The density of Na2CO3 (C2/m) depends on the biaxial strain in the (001) plane. Using PBEsol in SIESTA 5.4.2, we search for the setting that brings it to 2.52 g/cm³, within 0.01 g/cm³. Calculations can be carried out only at the following settings: -1.5, -0.75, 0, +0.75 and +1.5 %.

Starting at 0 %, the value comes out as 2.56 g/cm³.
Because the current value is too high and stretching a crystal usually lowers its density, the setting is moved accordingly. The run at +0.75 % gives 2.54 g/cm³.
From the last two runs, a linear estimate gives about +1.50 %. The next run is made at +1.5 %, the setting closest to it, with the result 2.52 g/cm³.
The result falls within the tolerance, and the search stops after three runs.